Calculations with VASP at the LAK level are applied to 15 crystals that contain indium, one at a time, to find a crystal whose minimum direct gap is 2.133 eV within 0.100 eV. Structural relaxation preceded the calculations and was performed with PBEsol.

The mean atomic mass of every candidate is already known and is listed in the following table.

\begin{tabular}{lrr}
\hline
candidate & structure & mean atomic mass (u) \\
\hline
AlGa2In3N6 & Cm & 50 \\
AlIn4Sb5 & Cm & 110 \\
CsInO2 & P6\_3/mmc & 70 \\
YInN2 & Cmmm & 58 \\
AlIn4Sb2As3 & C2 & 95 \\
Al2InN3 & Cc & 35 \\
AlIn2Sb2P5 & Cm & 66 \\
Ga2InBiO6 & P-3m1 & 56 \\
In4As3P & R3m & 89 \\
ScInO3 & R3c & 42 \\
LaSc2InO6 & R32 & 44 \\
In2SiGeO7 & Cm & 40 \\
Al2InN3 & C2/m & 35 \\
In2GeSnO7 & Cm & 48 \\
AlIn2SbP2 & Imm2 & 73 \\
\hline
\end{tabular}

For crystals that contain indium, earlier results show that the mean atomic mass and the minimum direct gap mostly move in opposite directions, with a higher mean atomic mass usually coinciding with a smaller minimum direct gap, and the search made use of this.

Beginning with Al2InN3 (C2/m), one obtains a minimum direct gap of 3.595 eV.

The value lies above the target, which points to a candidate whose mean atomic mass is higher. For AlIn2Sb2P5, with 66 u, the result is 0.833 eV.

On a linear estimate from the two latest results, the target corresponds to a mean atomic mass of roughly 51 u, so AlGa2In3N6 (50 u), the closest of those left, is calculated next and yields 1.424 eV.

As the result falls short of the target, the search turns to a crystal with a lower mean atomic mass, namely In2SiGeO7 (40 u), and obtains 3.466 eV.

A straight line through the last two points indicates a mean atomic mass of about 47 u, and In2GeSnO7, whose mean atomic mass of 48 u is the nearest among the rest, returns 2.657 eV.

Taken together, the results obtained so far and the rule that guided the search place the desired crystal at a mean atomic mass between 48 u and 50 u, yet none of the untried candidates falls within that window. The closest value came from In2GeSnO7, at 2.657 eV.